Finding a crystal with a wanted density among crystals that contain cadmium

Among 12 crystals that contain cadmium, one with a density of 4.5 g/cm³, within 0.4 g/cm³, is sought. Candidates are calculated one at a time with PET-OMat-S in UPET 0.3.1.

The mean atomic mass of each candidate is already known:

| candidate | structure | mean atomic mass (u) |
|---|---|---|
| CdAuPdPt | P2/m | 152.72 |
| Nb2ZnCdO7 | C2 | 43.24 |
| LiCdAu6 | P4/mmm | 162.65 |
| Cd2GeSnAs4 | I-4 | 89.48 |
| Cd2PbTe3 | P3m1 | 135.80 |
| CdNi2Au2Ge | P-6m2 | 116.06 |
| Mg3Zn3Cd2S8 | Cmm2 | 46.90 |
| CdHgSeS | I-4m2 | 106.01 |
| Cd2Hg2TeSeS2 | Amm2 | 112.09 |
| Cd5HgS6 | Cm | 79.58 |
| CdNiSb4 | P2_1/c | 109.69 |
| Mg2ZnCdO4 | P3m1 | 36.30 |

Among crystals that contain cadmium, a higher mean atomic mass mostly goes with a higher density, according to earlier results. The choice of candidate follows this.

The first calculation, for CdNi2Au2Ge, gives 12.4 g/cm³.

Since the value is too high, Mg2ZnCdO4 follows, with its lower mean atomic mass of 36.30 u. The result is 4.5 g/cm³.

Its result matches the target of 4.5 g/cm³ within the tolerance, and the search stops after two runs.